**Finding the pressure that gives Ta2O5 (Pmm2) a chosen band gap**

For Ta2O5 (Pmm2), we search for the pressure that gives a band gap of 2.00 eV within 0.01 eV. The calculations use LDA in VASP. The available settings are 0, 5, 10 and 20 GPa, and no others.

The first run, at 0 GPa, gives 1.96 eV.
A first result below the target at the outermost setting leaves only one direction open. The search therefore turns to 10 GPa and finds 2.04 eV.
The last two runs, joined by a straight line, point to about 5.0 GPa. At 5 GPa, the nearest available setting, the result is 2.00 eV.
This lies within the tolerance of the target, so the search ends.